For MgZnO2 (P-4m2), which pressure gives a maximum zone-centre phonon frequency without LO shift of 603.3 cm⁻¹, within 5.0 cm⁻¹? Each run is a PBEsol calculation in Quantum ESPRESSO. The calculations can be done at 0, 4, 8 and 12 GPa and at no other setting.

The first run is at 0 GPa. It gives 533.3 cm⁻¹. The first run used a setting at one end of the range. Its result was too low. Only settings on one side remain. The next run uses 8 GPa and gives 591.3 cm⁻¹.

Right direction, too short a step. So 12 GPa is next. Result: 617.5 cm⁻¹. No setting meets the tolerance. 8 GPa and 12 GPa are neighbouring settings. The target 603.3 cm⁻¹ lies between their results, but neither result is close enough. The closer one is 8 GPa, with 591.3 cm⁻¹. A straight line between the two results reaches the target at about 9.8 GPa.